Among 9 crystals that contain lead, which one has a density close to 7.65 g/cm³? We accept anything within 0.10 g/cm³. Each run is a PBEsol calculation in VASP 6.6.1. Before any run, we have the mean atomic mass of each candidate. It is listed below.

```
candidate,structure,mean atomic mass (u)
Si4Ge4PbC,R3m,62.21
GeSnPb3C3,Pmm2,106.12
SrZrVPbO6,F-43m,53.30
CdPbO3,cubic perovskite,73.52
ZnPbSbP,Pmm2,106.33
Mn3Co2NiPb6,Cmmm,132.05
CaZrPd2Pb,Cmmm,110.27
SnPb3O,Pm-3m,151.26
Pb2BiPO6,P4/mmm,75.03
```

Earlier results give us a hint for crystals that contain lead. Those with a higher mean atomic mass mostly have a higher density as well. We let this guide the choice.

1. We start with ZnPbSbP. The result is 6.36 g/cm³.
2. That is too low. So we want a crystal whose mean atomic mass is higher. We take Mn3Co2NiPb6, with a mean atomic mass of 132.05 u. It gives 11.69 g/cm³.
3. Fit a line through the two latest results. It suggests a mean atomic mass of roughly 112.55 u. Among the rest, CaZrPd2Pb is closest with 110.27 u. That gives 8.86 g/cm³.

Look at the window first. By our rule and the results, the mean atomic mass we want sits between 106.33 u and 110.27 u. Now look at what is left to try. Nothing untried lands between those two values. The nearest result came from CaZrPd2Pb, with 8.86 g/cm³.